Take 15 crystals that contain calcium. We're looking for a minimum direct gap of 2.786 eV, to within 0.200 eV. We compute one candidate at a time, with PBE0@PBE in GPAW. The geometries here were relaxed with PBE first. These calculations used them as they were. What we know going in is the mean atomic mass of every candidate:

```
candidate,structure,mean atomic mass (u)
CaYAlO4,I4mm,31
CaH2,Pnma,14
CaCdF4,P4/mmm,38
BaSrCaMgSi2O8,P3m1,34
CaMgF4,Pmn2_1,23
CaMgF4,Cmcm,23
BaCaZr2O6,P4mm,46
CaHfSO2,P4/mmm,57
CaLiInF6,P-31c,31
CaZnI2F2,R-3m,66
CaPbTe2,P4/mmm,126
CaS,rock salt,36
BaCaZr2O6,Amm2,46
CaHCl,P6_3/mmc,26
Ca2ZrSnO6,P4/mmm,39
```

We look at earlier results for crystals that contain calcium. Those with a higher mean atomic mass mostly show a smaller minimum direct gap. So we choose with that in mind.

First candidate: CaMgF4 (Pmn2_1). Result: 9.329 eV.

The value is too high, so we move to a higher mean atomic mass. We take CaPbTe2 (126 u) and get 2.043 eV.

That's below the target. We go for a lower mean atomic mass: CaZnI2F2, with 66 u. Result: 5.560 eV.

That was three runs in total. Put the results next to the search rule and we get a window for the mean atomic mass, from 66 u to 126 u. None of the untried crystals fits in that window. The nearest value we saw was for CaPbTe2: 2.043 eV.